Which of the crystals that contain barium comes closest to the wanted effective electron mass

Which of 14 crystals that contain barium has an effective electron mass of 0.359 mₑ, within 0.010 mₑ? The effective electron mass is calculated with PBE+D3(BJ) in SIESTA, one candidate at a time.

Earlier calculations provide the following band gap for the candidates.

```
candidate,structure,band gap (eV)
BaLiP,P-62m,0.72
BaCl2,fluorite,5.80
Ba2NaLiP2,P-62m,0.78
BaSnF4,P4/nmm,3.56
BaIF,P4/nmm,4.18
BaSr2Sn3O9,P-3m1,0.48
Ba2NaLiAs2,P-62m,0.75
KBaNaSnO4,P-1,1.31
BaLi4N2,I4_1/amd,0.77
K3Ba2NaSn2O8,P1,1.46
Ba2LaSbO6,C2/m,3.31
BaAuTeF,P4/nmm,0.92
BaLiTeF,P4/nmm,2.89
Ba3ZnP2S,P4/mmm,0.43
```

In earlier results for crystals that contain barium, the band gap and the effective electron mass mostly rise together: a larger band gap comes with a larger effective electron mass. The search uses this.

The calculation for KBaNaSnO4, the first candidate, yields 0.342 mₑ.

The result falls short of the target. The next candidate should have a larger band gap, and BaLiTeF, at 2.89 eV, is chosen. It yields 0.500 mₑ.

Joining the last two results by a straight line gives a band gap of about 1.48 eV for the target. K3Ba2NaSn2O8, whose band gap is 1.46 eV, is the nearest remaining choice and gives 0.361 mₑ.

The target was 0.359 mₑ. This crystal meets it within the tolerance, so the search stops here.